Using PBEsol in the unnamed plane-wave code, we calculate the bulk modulus of 11 crystals that contain mercury one at a time until one reaches 45.3 GPa, within 1.0 GPa.

From earlier calculations, the formation energy of each candidate is already known, and the values are listed below.

| candidate | structure | formation energy (eV/atom) |
|---|---|---|
| Hg3Te2Se | I-4m2 | −0.1586 |
| Zn5HgSe2S4 | P3m1 | −0.6561 |
| Cu2HgSiTeSeS2 | Cm | −0.2851 |
| Ga2HgTe4 | I-42m | −0.2559 |
| ZnCdHg4Se6 | Cm | −0.3367 |
| Y4GaAgHg2 | R-3m | −0.5435 |
| CdHgSeS | Pmm2 | −0.3963 |
| Cd2HgSe3 | P3m1 | −0.4466 |
| HgSn5Se6 | C2/m | −0.3841 |
| MgCdHg3Se5 | Imm2 | −0.4733 |
| Hg6TeSeS4 | P3m1 | −0.1689 |

Since earlier results for crystals that contain mercury show that a higher formation energy mostly comes with a lower bulk modulus, we choose the next candidate with this in mind. The first candidate is Y4GaAgHg2, whose bulk modulus comes out at 74.5 GPa. Since the result is above the target, we turn to a crystal with a higher formation energy, namely Hg6TeSeS4 (−0.1689 eV/atom). It gives 53.9 GPa. The result is too high, so we pick Hg3Te2Se, which has a higher formation energy of −0.1586 eV/atom. Its calculation gives 44.8 GPa. We have therefore found the crystal in question and can stop here.